The task is to find, among 13 crystals that contain aluminium, a crystal with a density of 4.7 g/cm³, to within 0.2 g/cm³. Each candidate is calculated separately with SevenNet-0 in SevenNet 0.13.0. The mean atomic mass of every candidate is known beforehand and is shown below.

| candidate | structure | mean atomic mass (u) |
|---|---|---|
| Al5CuIr | P-6m2 | 55.81 |
| AlRu2Si | P4/mmm | 64.30 |
| Sc2AlGaSiO8 | Cm | 26.36 |
| ScAl2InO6 | P2_1/c | 30.97 |
| LiAlO2 | Pna2_1 | 16.48 |
| AlIn4P5 | I-4 | 64.11 |
| HfAlC2 | R-3m | 57.37 |
| Gd3AlC | Pm-3m | 102.15 |
| AlGa2As3 | P3m1 | 65.20 |
| Al6Co2Ni | P-3m1 | 37.61 |
| Mn4AlGaC2 | P-6m2 | 42.56 |
| Al3AsP2 | Imm2 | 36.30 |
| Al2Ru | P4/mmm | 51.68 |

Among crystals that contain aluminium, a higher mean atomic mass has mostly gone with a higher density in earlier results. This helps us decide which candidate to try.

We begin with HfAlC2. Its density comes out as 8.6 g/cm³. Too high. To bring the value down, we move to a lower mean atomic mass. The next candidate is LiAlO2 with 16.48 u, and it gives 2.6 g/cm³. From the last two points, a straight line gives a mean atomic mass of about 30.79 u for the target. We pick ScAl2InO6, whose mean atomic mass of 30.97 u is nearest, and obtain 4.6 g/cm³. The calculation for ScAl2InO6 gives 4.6 g/cm³, which is close enough. This is the answer.